Using UPET 0.3.1 and PET-OMAD-S, a series of runs was performed on Si (diamond) to locate the pressure at which its volume per atom equals 18.577 Å³ within 0.070 Å³. Runs can be carried out at 0, 2, 4, 6 and 8 GPa and at no other settings.

At 0 GPa, the initial calculation yields 20.054 Å³.
The result up to this point is too high. Given that pressure lowers the volume per atom, the setting 4 GPa is taken next, and it gives 19.236 Å³.
A straight line through the last two runs reaches the target at about 7.2 GPa. The nearest available setting, 8 GPa, gives 18.564 Å³.
This value meets the target within the tolerance, and the search is therefore complete.